Target: mean nearest-neighbour distance of NiSiGe (half-Heusler) equal to 2.406 Å, tolerance 0.001 Å. Variable: biaxial strain in the (001) plane. Method: PBEsol. Program: GPAW. Runs are available only at the following settings: -2, -1, 0, +1 and +2 %.

Starting at −2 %, the result is 2.390 Å.

The current result is too low. It is known that stretching a crystal usually moves its atoms apart. Accordingly, 0 % is chosen next. Result: 2.400 Å.

Assuming a linear dependence between the last two runs gives +1.2 %. The closest setting available, +1 %, yields 2.406 Å.

The tolerance is met. No further runs are made.